**Which of the sheets that contain tungsten has the wanted ionisation energy**

Which of 10 sheets that contain tungsten gives an ionisation energy of 5.943 eV? We accept results within 0.040 eV. Calculations use r2SCAN+D3(BJ) in VASP, one candidate at a time. Earlier calculations cover the mean nearest-neighbour distance of each candidate. The values are collected in this table.

| candidate | form | mean nearest-neighbour distance (Å) |
|---|---|---|
| W2SeS3 | 2 layers | 2.424 |
| WS2 | 2 layers | 2.406 |
| W2Se3S | single layer | 2.468 |
| WS3 | 3 layers | 2.190 |
| Cu2WS4 | 2 layers | 2.251 |
| W3MoS8 | single layer | 2.404 |
| WMo2Se6 | single layer | 2.527 |
| WTeSe | 4 layers | 2.601 |
| WMoTe4 | single layer | 2.722 |
| WMoS4 | single layer | 2.402 |

In earlier results for sheets that contain tungsten, candidates whose mean nearest-neighbour distance is larger mostly have an ionisation energy that is lower. We rely on this when choosing. The first candidate is WTeSe. Its ionisation energy comes out as 4.245 eV. Too low. We move to a smaller mean nearest-neighbour distance and try WS3 (2.190 Å). The result is 5.969 eV. This crystal meets the target of 5.943 eV within the tolerance. We stop here, after two runs.